Which of 15 crystals that contain vanadium has a shear modulus of 24.8 GPa, within 6.0 GPa? I calculate the shear modulus with MACE-MPA-0 in MACE, one candidate at a time.

Earlier calculations provide the formation energy for all candidates, as follows.

| candidate | structure | formation energy (eV/atom) |
|---|---|---|
| VCdN2 | R-3m | -0.258 |
| V2Zn5Al | C222 | 0.037 |
| HfTa2NbV2C4 | Pm | -0.530 |
| Hf2V2N3 | R3m | -1.252 |
| Hf2Ta3V2C7 | R3m | -0.678 |
| NbV4N5 | R-3m | -1.016 |
| VRuSi | half-Heusler | -0.359 |
| V3Al3N8 | P-6 | -0.914 |
| NbVBC | R3m | -0.502 |
| ZrHf2VN4 | Pmm2 | -1.590 |
| TiVCo2Si2 | Pmn2_1 | -0.726 |
| TaVCN | Cm | -0.575 |
| V3Cd8Pd | P4/mmm | 0.192 |
| V4GeSnC4 | Imm2 | 0.317 |
| NbVCS | R3m | -0.700 |

In earlier results for crystals that contain vanadium, the shear modulus mostly went down when the formation energy went up. This guides the search.

For VCdN2, the first candidate, the shear modulus comes out as 45.5 GPa. Above the target. A crystal with a higher formation energy comes next, V2Zn5Al with 0.037 eV/atom, giving 35.3 GPa. That is too high, so I take a crystal with a higher formation energy next: V3Cd8Pd, whose formation energy is 0.192 eV/atom. It gives 25.4 GPa. That matches the target of 24.8 GPa within the tolerance, and I stop after three runs.